**Crystals that contain tungsten screened for a given volume per atom**

This search went through 13 crystals that contain tungsten to find one with a volume per atom of 15.72 Å³, within 0.20 Å³, with the volume per atom obtained for each candidate in turn from revPBE calculations in GPAW 26.7.0.

The following table lists the mean atomic mass, already known for each candidate.

```json
[
  {"candidate": "ZrWC2", "structure": "P-6m2", "mean atomic mass (u)": 74.77},
  {"candidate": "W2Ge", "structure": "I4/mmm", "mean atomic mass (u)": 146.77},
  {"candidate": "W2SiGe", "structure": "P-6m2", "mean atomic mass (u)": 117.10},
  {"candidate": "WO3", "structure": "P-42_1m", "mean atomic mass (u)": 57.96},
  {"candidate": "Ta2VWC2", "structure": "P3m1", "mean atomic mass (u)": 103.45},
  {"candidate": "AgW", "structure": "CsCl type", "mean atomic mass (u)": 145.86},
  {"candidate": "HfWC", "structure": "P3m1", "mean atomic mass (u)": 124.78},
  {"candidate": "WSiGe", "structure": "I4mm", "mean atomic mass (u)": 94.85},
  {"candidate": "W2SiB", "structure": "P-6m2", "mean atomic mass (u)": 101.64},
  {"candidate": "W2MoSi6", "structure": "C222", "mean atomic mass (u)": 70.24},
  {"candidate": "AgW3", "structure": "Fm-3m", "mean atomic mass (u)": 164.85},
  {"candidate": "TiW2", "structure": "I4/mmm", "mean atomic mass (u)": 138.52},
  {"candidate": "TaW3", "structure": "Pm-3n", "mean atomic mass (u)": 183.12}
]
```

For crystals that contain tungsten, earlier results had shown that the mean atomic mass and the volume per atom mostly rose together, with a higher mean atomic mass giving a larger volume per atom. We relied on this when choosing. The search began with AgW. Its volume per atom was calculated as 16.83 Å³. Since the value was too high, the next candidate had a lower mean atomic mass. This was W2SiGe, with a mean atomic mass of 117.10 u, and it gave 15.76 Å³. That result matched 15.72 Å³ within the tolerance, so the search stopped after two runs.